### Finding the biaxial strain in the (0001) plane that gives Co9Mo (P-6m2) the wanted density

At which biaxial strain in the (0001) plane does the density of Co9Mo (P-6m2) reach 9.253 g/cm³, within 0.020 g/cm³? I answer this question with SevenNet-0 calculations in SevenNet 0.13.0. For this question, I am limited to -1.6, -0.8, 0, +0.8 and +1.6 %.

I begin at 0 %, which gives 8.988 g/cm³. My result is too low at this point. Since stretching a crystal usually lowers its density, the next setting should be -1.6 %. It gives 9.243 g/cm³. The result is close enough to the target, so I end the search after two runs.